**Screening crystals of space group P6_3mc for a target mean nearest-neighbour distance**

Task: find which of 11 crystals of space group P6_3mc has a mean nearest-neighbour distance of 1.6725 Å, within 0.0500 Å. The mean nearest-neighbour distance is calculated for one candidate at a time, with MACE-MPA-0 in MACE 0.3.16.

The search starts from the known mean atomic mass of each crystal, listed here.

```
candidate,mean atomic mass (u)
Zn2SnO3,49.6
ZnO,40.7
CdHBrO,52.3
NbSiC2,36.3
NdCuSn,108.8
SmAuSn,155.3
TiCrAlC,34.7
CuSeCN,42.1
Zn2HgS3,71.3
ZrSiO4,30.6
TaNbCr4,80.3
```

Earlier results on crystals of space group P6_3mc are used here. In that group, the mean nearest-neighbour distance is mostly larger where the mean atomic mass is higher.

Start: TaNbCr4, with a mean nearest-neighbour distance of 2.5695 Å.

Too high. We choose ZrSiO4, with a lower mean atomic mass of 30.6 u. It gives 1.6928 Å.

This is the crystal that was looked for. The search ends after two runs.